### Screening crystals that contain indium for a target formation energy

One candidate at a time, the formation energy is calculated with PBEsol in VASP until one of 11 crystals that contain indium gives -0.9820 eV/atom within 0.0400 eV/atom. Known volume per atom per candidate, taken from previous calculations:

| candidate | volume per atom (Å³) |
|---|---|
| InAg7Au2Sn2 (Amm2) | 18.6 |
| Y3Al3In2N8 (Cm) | 11.7 |
| InAlN2 (I-42d) | 12.7 |
| In3As2P (Cmc2_1) | 27.3 |
| In2AgAuS4 (P222_1) | 23.7 |
| La2TiInO6 (P4/mmm) | 13.0 |
| InNiSn2 (P-6m2) | 22.0 |
| Ga2In2As3P (Cm) | 24.7 |
| In3CuAg (P3m1) | 20.7 |
| NbInPt (half-Heusler) | 19.8 |
| In2SbP (P4/mmm) | 24.2 |

The choice of candidate relies on earlier results for crystals that contain indium, in which a larger volume per atom mostly came with a higher formation energy.

1. First run on Ga2In2As3P: -0.2230 eV/atom.
2. A smaller volume per atom should lower the result. Candidate NbInPt (19.8 Å³) gives -0.4250 eV/atom.
3. The result is too high. The next candidate is InAg7Au2Sn2, with a smaller volume per atom of 18.6 Å³. It gives 0.0345 eV/atom.
4. Against the rule of thumb, InAg7Au2Sn2 lands further from the target. The volume per atom alone does not decide the result. Since the value is above the target, Y3Al3In2N8 follows, with its smaller volume per atom of 11.7 Å³. It gives -0.9993 eV/atom.

That matches the target within tolerance. The search ends with this crystal.